The aim is to find the biaxial strain in the (001) plane at which the mean nearest-neighbour distance of WTeSe (Pm) reaches 2.644 Å, to within 0.001 Å. This is determined from calculations with PBE+D3(BJ) in VASP 6.6.1. Calculations are available only at -1, 0, +1 and +2 %.

At 0 %, the first calculation gives 2.636 Å. At this stage the result is too low. It is known that stretching a crystal usually moves its atoms apart, so the search moved to +1 %, which gave 2.642 Å. Continuing in the same direction, the next run at +2 % gives 2.648 Å. Neither +1 % nor +2 % gives a result within the tolerance, although the target, 2.644 Å, lies between them. The closer of the pair is +1 %, at 2.642 Å. Interpolating linearly between them gives an estimate of about +1.3 %.